We searched 11 phosphorus-doped crystals for one with a substitution energy of 1.76 eV, within 0.20 eV. Each candidate was calculated in turn with SevenNet-0 in SevenNet.

The table below lists the change in volume per atom of each candidate from earlier calculations.

| candidate | crystal structure | defect | change in volume (%) |
|---|---|---|---|
| Si5SnC6 | P3m1 | P-doped, cell of 48 atoms | 1.616 |
| ZrHfC2 | R-3m | P-doped, cell of 28 atoms | 2.485 |
| TaNbC2 | Pmm2 | P-doped, cell of 32 atoms | 2.896 |
| PtIrO4 | P-42_1m | P-doped, cell of 24 atoms | 2.861 |
| Ca3SnO | Pm-3m | P-doped, cell of 35 atoms | 5.309 |
| Si2PbC3 | Imm2 | P-doped, cell of 30 atoms | −0.414 |
| SiC | P6_3mc | P-doped, cell of 32 atoms | 3.906 |
| Mg3SeO2 | P-3m1 | P-doped, cell of 24 atoms | 7.675 |
| Si3Ge | P3m1 | P-doped, cell of 64 atoms | −0.204 |
| Mg7ZnO8 | P2/m | P-doped, cell of 32 atoms | 5.470 |
| Si9Ge | Imm2 | P-doped, cell of 30 atoms | −0.446 |

The choice of candidates followed a trend from earlier results for phosphorus-doped crystals. In these, the change in volume per atom and the substitution energy mostly rise together. The first candidate is P-doped Si2PbC3. Its substitution energy is 0.15 eV. The value is too low. The next candidate, P-doped Si5SnC6, has a larger change in volume per atom of 1.616 % and gives 0.92 eV. The linear estimate for the change in volume per atom is 3.831 %. Among those left, P-doped SiC is closest, at 3.906 %. Its value is 1.75 eV. The result lies within the tolerance. This crystal is the one sought for a target of 1.76 eV, found after three runs.